### Tuning the uniaxial stress of MnRh3B2C2 (P-6m2) by strain along [0001] under uniaxial stress

This section determines, by calculation with LDA in VASP 6.6.1, the strain along [0001] under uniaxial stress that gives MnRh3B2C2 (P-6m2) a uniaxial stress of −2.5 GPa to within 0.3 GPa. At settings other than -2.4, -1.2, +1.2 and +2.4 %, no runs could be done.

At +1.2 %, the first calculation yields 1.3 GPa.

The current result is too high, and more stretching needs more tensile stress. This fixes the side on which the next setting is chosen. At −1.2 % the calculation gives −1.3 GPa.

A straight line through the last two runs reaches the target at about −2.3 %. The nearest available setting is −2.4 %, which gives −2.6 GPa.

With this value the tolerance is met, and the search is complete.